The question is which of 16 crystals of three elements has a maximum zone-centre phonon frequency without LO shift of 245 cm⁻¹, within 20 cm⁻¹. The maximum zone-centre phonon frequency without LO shift is calculated with MACE-MPA-0 in MACE, one candidate at a time.

From earlier calculations, the volume per atom of each candidate is already known:

```json
[
  {"candidate": "Zn2CuO3", "structure": "P6_3mc", "volume per atom (Å³)": 12.2},
  {"candidate": "Mg2FeB6", "structure": "C2/m", "volume per atom (Å³)": 8.8},
  {"candidate": "Pb2TeSe", "structure": "P3m1", "volume per atom (Å³)": 41.4},
  {"candidate": "Na2TeO4", "structure": "Cmcm", "volume per atom (Å³)": 16.2},
  {"candidate": "Ga4InN5", "structure": "R-3m", "volume per atom (Å³)": 10.3},
  {"candidate": "AlCuAg", "structure": "Imm2", "volume per atom (Å³)": 14.7},
  {"candidate": "NaCrS2", "structure": "R-3m", "volume per atom (Å³)": 18.2},
  {"candidate": "ReTcB4", "structure": "C2/m", "volume per atom (Å³)": 9.1},
  {"candidate": "NbRu4Mo", "structure": "C2/m", "volume per atom (Å³)": 15.1},
  {"candidate": "GeSnTe2", "structure": "Cm", "volume per atom (Å³)": 30.9},
  {"candidate": "Ta3NbSe10", "structure": "Cm", "volume per atom (Å³)": 28.3},
  {"candidate": "CaPbP", "structure": "P-6m2", "volume per atom (Å³)": 27.2},
  {"candidate": "HfNb5N6", "structure": "P-6m2", "volume per atom (Å³)": 11.0},
  {"candidate": "ScInN2", "structure": "P4/nmm", "volume per atom (Å³)": 12.3},
  {"candidate": "SrHf3O6", "structure": "P4/mmm", "volume per atom (Å³)": 13.9},
  {"candidate": "Al3NiCu2", "structure": "P-3m1", "volume per atom (Å³)": 12.7}
]
```

Earlier results for crystals of three elements show that those with a larger volume per atom mostly have a lower maximum zone-centre phonon frequency without LO shift, which helps guide the choice. I began with NbRu4Mo and got a maximum zone-centre phonon frequency without LO shift of 208 cm⁻¹. Too low. Moving to a smaller volume per atom, the next candidate is SrHf3O6 at 13.9 Å³, giving 741 cm⁻¹. Too high. Moving to a larger volume per atom, the next candidate is AlCuAg at 14.7 Å³, giving 230 cm⁻¹. With that, the search is over, since this crystal meets the target within tolerance.